For SiGe3O8 (P2/m), which biaxial strain in the (100) plane brings the volume per atom to 9.306 Å³, within 0.010 Å³? We calculate it with PW91, using VASP. Any run has to use one of -1, 0, +1 and +2 %. Settings in between are not available.

The first calculation is at 0 %, and it gives 9.394 Å³.
We are too high at the moment. We know that stretching a crystal usually gives it more volume. That points to -1 %, which gives 9.309 Å³.
That is inside the tolerance. No further runs are needed.